# Screening crystals of space group C2/m that contain oxygen for a chosen band gap

Task: find which of 11 crystals of space group C2/m that contain oxygen had a band gap of 5.568 eV, within 0.080 eV. The band gap was calculated with HSE06@PBE in GPAW, one candidate at a time. Structures used here came from an earlier relaxation with PBE. Listed below is the mean atomic mass of each candidate, known in advance.

| candidate | mean atomic mass (u) |
|---|---|
| Mg5CdO6 | 27 |
| Sr2ZrSnO6 | 48 |
| Hf3SiO8 | 58 |
| LaNbPb2O6 | 74 |
| Na3LiH8Cl4O4 | 14 |
| Sr2TaGaO6 | 52 |
| YAlO3 | 33 |
| Hf3GeO8 | 61 |
| Hf3SnO8 | 65 |
| ZrSi3O8 | 25 |
| Mg5ZnO6 | 24 |

Guide for the choice: in earlier results for crystals of space group C2/m that contain oxygen, those with a higher mean atomic mass mostly had a smaller band gap.

The search began with Hf3SnO8. Result: 4.356 eV. Since the value was too low, the next candidate needed a lower mean atomic mass. Sr2ZrSnO6, at 48 u, was run and gave 5.574 eV. The value fell within the tolerance, so the search ended with this crystal.